## Finding a target maximum zone-centre phonon frequency without LO shift among crystals that contain sodium

In this exercise I search 16 crystals that contain sodium for a maximum zone-centre phonon frequency without LO shift of 233.86 cm⁻¹, within 30.00 cm⁻¹, calculating one candidate at a time with PBEsol in VASP. The table below lists the volume per atom of each candidate, taken from earlier calculations.

| candidate | structure | volume per atom (Å³) |
|---|---|---|
| NaLiS | P6_3/mmc | 17.385 |
| KNaAl2Te4 | I422 | 29.639 |
| Na3P | P6_3/mmc | 22.960 |
| Na2Cu2TeSe | P4mm | 20.283 |
| Na2InH4ClO4 | P4/nmm | 13.129 |
| KNaTe | Pnma | 33.223 |
| NaAgBr2 | P4/mmm | 23.983 |
| Na2HgSn | F-43m | 23.343 |
| Na3CaLuSe4 | P-43m | 29.510 |
| Na6CdI8 | Fm-3m | 34.452 |
| Na2AgI3 | P-3m1 | 30.611 |
| NaHf2BiO6 | P4/mmm | 13.411 |
| NaNbO3 | Amm2 | 12.352 |
| NaCdO2 | P4/mmm | 12.112 |
| NaBiPI | R3m | 28.673 |
| Na2MnF6 | Fm-3m | 12.411 |

Among crystals that contain sodium, earlier results show that a larger volume per atom mostly comes with a lower maximum zone-centre phonon frequency without LO shift. So I use the volume per atom to decide which candidate to try.

1. I begin the search with Na2MnF6 and obtain 643.40 cm⁻¹.
2. I need a lower value, so I go to a crystal with a larger volume per atom. For NaLiS, with 17.385 Å³, I get 441.81 cm⁻¹.
3. By a straight line through the two latest results, the target should lie at a volume per atom near 22.516 Å³. The remaining crystal closest to this is Na3P (22.960 Å³). Its result is 236.95 cm⁻¹.

This is the crystal I was looking for, so the search ends after three runs.